The aim of this search is to find the biaxial strain in the (110) plane at which the volume per atom of CdTe (rock salt) reaches 28.102 Å³, within 0.040 Å³. The question is answered with SCAN calculations in VASP 6.6.1. Only the settings -1.5, -0.75, 0, +0.75 and +1.5 % are available for the runs.

Starting at 0 %, the calculation returns 27.857 Å³. So far the value is too low. Since stretching a crystal usually gives it more volume, the next setting should lie on the side that corrects this, and +0.75 % was chosen. It gave 28.076 Å³. This is close enough to the target to end the search, which took two runs in total.